This study searches for the pressure that brings the volume per atom of TaNbC2 (P-6m2) to 12.70 Å³, to within 0.04 Å³, using PBE calculations in VASP. Only the settings 0, 5, 10 and 20 GPa were available for the runs.

Starting from 0 GPa, the first result is 13.20 Å³. At this point the result is too high. It is known that pressure lowers the volume per atom. This points the search toward 5 GPa, where the value is 12.94 Å³. A straight line through the last two runs reaches the target at about 9.6 GPa. The nearest available setting is 10 GPa, which gives 12.71 Å³. This is within the tolerance of the target, so the search ends here.